Among 13 crystals of space group Cmmm that contain oxygen, we look for one with a density within 0.30 g/cm³ of 9.40 g/cm³. Calculations with PBE in VASP are run for one candidate at a time.

Each candidate's mean atomic mass is already available, as the table shows.

```
candidate,mean atomic mass (u)
MgSnO4,35
Mg3Zn2O,37
LiTaO2,55
Lu4ZrO,135
Sn2TeO3,69
ScWSe2O2,70
Be2H3O,6
ScNb2O3,46
LiAl4O,22
SrZrO2,53
SrTa2O5,66
BaO3,46
GeSn2O3,60
```

For crystals of space group Cmmm that contain oxygen, earlier results show that mean atomic mass and density mostly rise together: a higher mean atomic mass usually means a higher density. The choice follows from this.

1. First, GeSn2O3 is calculated. The result is 6.48 g/cm³.
2. The value falls short of the target, which points to a crystal with a higher mean atomic mass. ScWSe2O2 has 70 u, and its calculation gives 7.16 g/cm³.
3. This is too low, so the next candidate should have a higher mean atomic mass: Lu4ZrO, with 135 u. It gives 9.46 g/cm³.

This is the crystal we were looking for, so the search ends here.